Candidates: 11 films that contain antimony. Wanted: an ionisation energy of 8.4 eV, tolerance 0.1 eV. The ionisation energy is computed candidate by candidate with r2SCAN in the unnamed code. For each candidate, the mean nearest-neighbour distance is already known from earlier calculations. The values are:

```
candidate          crystal structure                     film  mean nearest-neighbour distance (Å)
InB3Sb2P2(11-20)                 R3m                    3.7 Å                                 2.07
Ga3In3Sb2As4(010)                 Cm                    6.4 Å                                 2.54
Al2Ga3InSb6(010)                  Cm                   19.7 Å                                 2.67
AlGaSbP(11-20)                   R3m                    8.3 Å                                 2.42
SnSb2Te2S2(10-11)               R-3m                   10.6 Å                                 2.70
MgSb2O6(100)                P4_2/mnm                    4.7 Å                                 1.93
PaSb2(100)                    P4/nmm                    8.6 Å                                 3.04
Ge2BiSbTe5(010)                   Cm                   12.1 Å                                 2.79
CoSbS(100)                    Pmn2_1                    3.6 Å                                 2.25
PbSbS2Br(100)                   C2/m                   20.5 Å                                 2.67
Ga5Bi3Sb2(110)                     –  11 Å, Sb at the surface                                 2.70
```

Guide for this search: among films that contain antimony, those with a larger mean nearest-neighbour distance mostly have a lower ionisation energy. This comes from earlier results.

1. First: PaSb2(100). Result: 4.5 eV.
2. The value is too low, so the search moves to a smaller mean nearest-neighbour distance. MgSb2O6(100) has 1.93 Å, and its result is 8.4 eV.

The target was 8.4 eV. This crystal meets it. No further candidates are needed.